Runs with MACE-MPA-0 in MACE are used to find the biaxial strain in the (0001) plane at which the mean nearest-neighbour distance of Ti5Ge3 (P6_3/mcm) equals 2.63 Å within 0.01 Å. Calculations are available only at the following settings: -2, -1, 0, +1 and +2 %.

The search begins at 0 %, with a result of 2.60 Å. The value so far is too low. Since stretching a crystal usually moves its atoms apart, the next run moves to +1 %, which gives 2.61 Å.

Drawing a straight line through the last two results puts the target near +3.0 %. At the nearest setting, +2 %, the result is 2.63 Å. This lies within the tolerance of the target, so the search ends after three runs.